Using VASP and PBE, a series of runs was performed on Fe4Ni3Pt (C2/m) to locate the biaxial strain in the (001) plane at which its volume per atom equals 12.120 Å³ within 0.008 Å³. The setting may take the values 0, +0.5, +1 and +1.5 % and no others.

The first run, at 0 %, gives 12.007 Å³. The result up to this point is too low. Given that stretching a crystal usually gives it more volume, the setting +0.5 % is taken next, and it gives 12.063 Å³. Fitting a straight line to the two most recent points suggests about +1.01 %. The closest setting that can be used is +1 %, where the result is 12.118 Å³. This value meets the target within the tolerance, and the search is therefore complete.

All of the runs discussed so far are collected in the table below, in chronological order.

```
strain (%),volume per atom (Å³)
0,12.007
0.5,12.063
1,12.118
```